# Finding the biaxial strain in the (001) plane at which SnSb (rock salt) reaches a target mean nearest-neighbour distance

To locate the biaxial strain in the (001) plane at which SnSb (rock salt) attains a mean nearest-neighbour distance of 3.0609 Å within 0.0010 Å, we performed r2SCAN calculations in VASP 6.6.1 at several settings. The setup permits computations at 0, +1, +2 and +3 %, and no further settings are included in the series.

At 0 %, the starting point of the search, the result is 3.0705 Å. The extreme setting used in the first run produced a value that was too high, which leaves only one side of the range open. The run with +1 % follows and gives 3.0642 Å.

The last step went in the right direction but not far enough, so we continue further to +2 %, which gives 3.0572 Å. No available setting meets the tolerance. The target of 3.0609 Å lies between the results for the neighbouring settings +1 % and +2 %, but neither comes close enough. The closer of the two is +1 %, with 3.0642 Å, and a straight line between the two results reaches the target at about +1.5 %.